### Finding the biaxial strain in the (001) plane that gives Na6WSnO8 (P2) a target band gap

The question here is at which biaxial strain in the (001) plane the band gap of Na6WSnO8 (P2) reaches 2.403 eV, within 0.010 eV, and we answer it with optB88-vdW calculations in SIESTA. These calculations start from structures that had already been relaxed with PBEsol. Only the settings -1.2, 0, +1.2 and +2.4 % are available for runs, so the search is limited to these.

At 0 %, the first calculation yields 2.551 eV.

This is too high, and a single run does not tell us which way to go, so a second run is made at +1.2 %. It gives 2.476 eV.

Drawing a straight line through the last two results puts the target near +2.4 %, so we run at +2.4 %, the closest setting available, and get 2.403 eV.

That is close enough to the target of 2.403 eV, and no further runs are needed.